Here the question is which of 9 sheets that contain sulfur gives an effective hole mass of 0.26 mₑ. A deviation of 0.03 mₑ is allowed. The effective hole mass is calculated candidate by candidate, using r2SCAN+D3(BJ) in the unnamed plane-wave code.

Earlier calculations give the band gap of each candidate. The table lists them.

<table>
<tr><th>candidate</th><th>form</th><th>band gap (eV)</th></tr>
<tr><td>Mo2SeS3</td><td>2 layers</td><td>1.01</td></tr>
<tr><td>MoS2</td><td>2 layers</td><td>1.29</td></tr>
<tr><td>WS2</td><td>2 layers</td><td>1.49</td></tr>
<tr><td>InSbS</td><td>single layer</td><td>2.17</td></tr>
<tr><td>In2SeS</td><td>single layer</td><td>2.13</td></tr>
<tr><td>ZrHf2Te2S4</td><td>2 layers</td><td>0.72</td></tr>
<tr><td>SiSeS</td><td>2 layers</td><td>0.80</td></tr>
<tr><td>Sb4Se3S3</td><td>single layer</td><td>0.73</td></tr>
<tr><td>ZnGa2S4</td><td>2 layers</td><td>1.67</td></tr>
</table>

The choice is guided by earlier results. In sheets that contain sulfur, the band gap and the effective hole mass mostly rise together. A larger band gap points to a larger effective hole mass.

1. The search begins with WS2. The effective hole mass is 0.94 mₑ.
2. Too high. The next candidate needs a smaller band gap. That is Mo2SeS3, at 1.01 eV. Its result is 1.19 mₑ.
3. The result for Mo2SeS3 moved away from the target. This goes against the rule of thumb. So the band gap is not all that counts. The search goes on. To bring the result down, ZrHf2Te2S4 is calculated next, with a smaller band gap of 0.72 eV. It gives 0.24 mₑ.

This is the crystal we were looking for.